**SnSeS (P3m1): number of layers for a specified band gap**

Task: find the number of layers at which the band gap of SnSeS (P3m1) reaches 0.59 eV, within 0.02 eV. Calculations with PBEsol in GPAW answer this. The calculations used structures previously relaxed with PBE+D3(BJ). The answer must come from runs at 1, 2, 3 and 4 layers, since these are the only settings that can be computed.

Starting at 2 layers gives 0.76 eV.
This is too high, and one run does not show which direction lowers it. A second run at 3 layers gives 0.60 eV.
The target is met within the tolerance, which ends the search.